The question here is at which shear strain between [001] and [110] the mean nearest-neighbour distance of ZnAu (CsCl type) reaches 2.7407 Å, within 0.0030 Å. Calculations with PBE in VASP 6.6.1 answer it. Since the calculations can only be done at 0, +1.5, +3 and +4.5 %, the question really comes down to which of these settings gets closest.

I started at 0 %, which gives 2.7602 Å.

Starting at an extreme setting has a useful consequence here: the value was too high, so every remaining candidate lies on the same side. The next run used +1.5 % and returned 2.7407 Å. This result is within the tolerance, which ends the search.